My aim was to find the share of N replaced by O for which the lattice parameter b of ZrHf2TiN4 (P2/m) comes to 3.2024 Å with an accuracy of 0.0009 Å. I did this with PET-OMat-S in UPET 0.3.1. Runs were possible only at 0, 6.25, 12.5 and 25 %, so I had to choose from these values.

I started at 6.25 % and got 3.1886 Å. The value was below the target, but with only one run I did not know in which direction to change the setting. I therefore tried 0 % next and got 3.1834 Å. Using the last two runs for a linear estimate, I expected the target at roughly 22.8 %. At 25 %, the closest setting I had, the result was 3.2021 Å. The result is within the tolerance, which ended the search after three runs.